In this exercise, we look for the pressure at which GaSb (zinc blende) has a width of the top valence band of 3.48 eV, to within 0.05 eV. The calculations use r2SCAN in the unnamed plane-wave code. Keep in mind that runs exist for -2, -1, 0, 0.3, 0.7, 1.5, 3, 5, 7.5, 10 and 60 GPa only.

The first run, at 0 GPa, gives 3.21 eV. The value lies below the target, and one run alone does not show the direction. So we also calculate at 3 GPa and get 3.45 eV. That meets the target of 3.48 eV within the tolerance, and the search ends.